**Matching a target electron affinity within films with (010) faces**

To find an electron affinity of 3.47 eV within 0.10 eV among 8 films with (010) faces, candidates are calculated one at a time with HSE06 in VASP 6.6.1. Prior to these calculations, the structures were relaxed with PBEsol.

Values of band gap for all candidates, taken from earlier calculations, are as follows.

\begin{tabular}{lrrr}
\hline
candidate & crystal structure & film & band gap (eV) \\
\hline
Cu2SnS3(010) & Cc & 17.2 Å & 0.88 \\
Al2InP3(010) & Imm2 & 5.9 Å & 0.98 \\
CaMgSi(010) & Pnma & 11.0 Å & 0.54 \\
CdBiBrO2(010) & P2\_1/m & 4.2 Å & 4.13 \\
HfO2(010) & P2\_1/c & 5.2 Å & 3.10 \\
ZnCdSe2(010) & Cm & 8.3 Å & 2.77 \\
Li2AgCl3(010) & Immm & 5.2 Å & 4.73 \\
Zn3Hg2SeS4(010) & Imm2 & 7.9 Å & 1.90 \\
\hline
\end{tabular}

Since earlier results for films with (010) faces show that a larger band gap mostly goes with a smaller electron affinity, the choice follows this trend.

For the first candidate, HfO2(010), the electron affinity is 1.74 eV. A smaller band gap should raise the result, so Cu2SnS3(010) (0.88 eV) is calculated next, giving 4.74 eV. A straight line through the last two results puts the target at a band gap of about 1.82 eV. Of those left, Zn3Hg2SeS4(010) (1.90 eV) comes nearest and gives 3.94 eV. A straight line through the last two points gives a band gap of about 2.50 eV. We take ZnCdSe2(010), whose band gap of 2.77 eV is nearest among those left, and obtain 3.62 eV. The search ended with no match. The guiding rule and the results so far place the band gap of the wanted crystal between 2.77 eV and 3.10 eV. No untried candidate lies in this interval. Closest result: ZnCdSe2(010), with 3.62 eV.